At what biaxial strain in the (0001) plane does the density of TiAg3 (P6_3/mmc) reach 9.381 g/cm³, within 0.020 g/cm³? This is determined by calculations with PBEsol in the unnamed plane-wave code. Runs may be made at -2, -1, 0, +1 and +2 %. No other settings are possible.

Starting at 0 %, the result is 9.261 g/cm³. It is known that stretching a crystal usually lowers its density. With the current value too low, this points to -2 % as the next setting, which gives 9.504 g/cm³. The last two runs, joined by a straight line, point to about -1.0 %. At -1 %, the nearest setting available, the result is 9.380 g/cm³. With 9.380 g/cm³ at -1 %, the target of 9.381 g/cm³ is met after three runs.